A search through crystals of space group R-3m for a wanted value of minimum direct gap

Which of 11 crystals of space group R-3m has a minimum direct gap of 5.54 eV, within 0.10 eV? The minimum direct gap is calculated with PBE0@PBE in GPAW 26.7.0, one candidate at a time. These calculations start from structures that had already been relaxed with PBEsol.

For each candidate, the mean atomic mass is known in advance. It is listed here.

| candidate | mean atomic mass (u) |
|---|---|
| CaCN2 | 20.03 |
| NaLaSe2 | 79.96 |
| Pb3P2O8 | 62.43 |
| RbLaSe2 | 95.58 |
| ZnPtF6 | 46.81 |
| ZrSn3S8 | 58.65 |
| Si5GeN8 | 23.22 |
| Zn2AlGa3O8 | 35.35 |
| KLaSe2 | 83.99 |
| Na4HgP2 | 50.64 |
| Mg2Pt3O8 | 58.60 |

We can be guided by a trend seen before in crystals of space group R-3m: those with a higher mean atomic mass mostly have a smaller minimum direct gap.

The first candidate is NaLaSe2, and its minimum direct gap comes out as 4.24 eV. The result is below the target. The next candidate should have a lower mean atomic mass, so we take Mg2Pt3O8 (58.60 u) and obtain 4.20 eV. Here the guide fails, since Mg2Pt3O8 moved away from the target. The mean atomic mass is only part of the story, so we keep searching. Since the value is too low, we look for a lower mean atomic mass. Zn2AlGa3O8, at 35.35 u, gives 5.51 eV. This is the crystal we were looking for, so the search ends after three runs.